Calculations with PBE+D3 in CP2K 2026.2 determine the pressure at which Al2O3 (R-3c) has a volume per atom of 8.41 Å³, to within 0.01 Å³. The available settings are limited to 0, 1.5, 3 and 6 GPa.

First run, at 1.5 GPa: 8.57 Å³.

The result so far is too high, and pressure lowers the volume per atom. This points to 6 GPa, which gives 8.42 Å³.

This meets the target of 8.41 Å³ within tolerance, so no further runs are needed.